## Finding the biaxial strain in the (010) plane that gives Zn4TeSe2S (Pm) a chosen in-plane stress

For Zn4TeSe2S (Pm), the question is which biaxial strain in the (010) plane gives an in-plane stress of 0.96 GPa, with a tolerance of 0.20 GPa. The runs use Stillinger-Weber in LAMMPS. Calculations are available only at -1.5, -0.75, +0.75 and +1.5 %.

Starting at -0.75 %, the result is -0.98 GPa. So far the value is too low. It is known that more stretching needs more tensile stress, and this points to +0.75 % as the next setting. The calculation there gives 0.99 GPa. The target is reached within the tolerance, and the search finishes here.